At which strain along [010] under uniaxial stress does the uniaxial stress of CuAuSnBi (P2/m) come to -0.69 GPa, within 0.07 GPa? Calculations with MACE-MPA-0 in MACE 0.3.16 answer the question. For this question, the data set offers runs at -1.6, -0.8, +0.8 and +1.6 % and nowhere else.

Starting at +1.6 %, the calculation gives 0.69 GPa.

Because the value is too high and more stretching needs more tensile stress, the search chooses +0.8 % next. That run returns 0.34 GPa.

From a linear estimate through the last two points, the target lies near -1.55 %. We take -1.6 %, the nearest setting, and get -0.68 GPa.

This lies within the tolerance, so the search stops.